Calculations with HSE06@PBE in GPAW 26.7.0 were used to determine the biaxial strain in the (0001) plane at which ZnS (P6_3mc) attains a minimum direct gap of 2.9 eV, within 0.1 eV. Structural relaxation had been carried out beforehand with r2SCAN. Only the settings 0, +1, +2 and +3 % are accessible in the present set of runs.

We started at 0 %, which gives 3.3 eV. +1 % was tried next, because the first run, made at the end of the range of settings, gave a value that was too high and left candidates on one side only. It gave 3.2 eV. Moving further in the same direction, to +3 %, yields 2.9 eV. Since this result is within the tolerance, no further runs were needed. In total, the search took three runs.